The biaxial strain in the (001) plane at which SrLi2GeS4 (I-42m) attains a density of 3.162 g/cm³, within 0.005 g/cm³, is sought through calculations with LDA in VASP. Values exist only at -1.6, -0.8, 0, +0.8 and +1.6 %, with no intermediate settings.

The first run, at 0 %, gives 3.186 g/cm³.

With the current value too high, the search moves to +0.8 %, because stretching a crystal usually lowers its density. This setting gives 3.160 g/cm³.

This meets the target within the tolerance and concludes the search.

Interpolation between the runs places the exact value of 3.162 g/cm³ at about +0.738 %.